We search 10 crystals of space group P3m1 for one with a minimum direct gap of 4.235 eV, within 0.070 eV. One candidate at a time is calculated with HSE06 in PySCF. The crystal structures were relaxed beforehand with a different method, PBEsol. We already know the mean atomic mass of each candidate. These values are listed here.

| candidate | mean atomic mass (u) |
|---|---|
| ScAl2N3 | 23.5 |
| AlIn3P4 | 61.9 |
| Ag2ICl | 94.5 |
| AlIn3N4 | 53.4 |
| Ge3TeSeS | 76.1 |
| GaInN2 | 53.1 |
| AlIn3Sb4 | 107.3 |
| AlIn3As4 | 83.9 |
| Al2InN3 | 35.1 |
| Zn4TeS3 | 60.7 |

The choice is guided by earlier results for crystals of space group P3m1. In these, the crystals with a higher mean atomic mass mostly have a smaller minimum direct gap.

1. We start with AlIn3As4, which gives 0.691 eV.
2. The value is short of the target, so a crystal with a lower mean atomic mass comes next. For Al2InN3, with 35.1 u, the result is 2.334 eV.
3. To raise the result, we choose a lower mean atomic mass. The candidate ScAl2N3 (23.5 u) gives 4.281 eV.

This crystal meets the target of 4.235 eV within the tolerance. The search ends here, after three runs.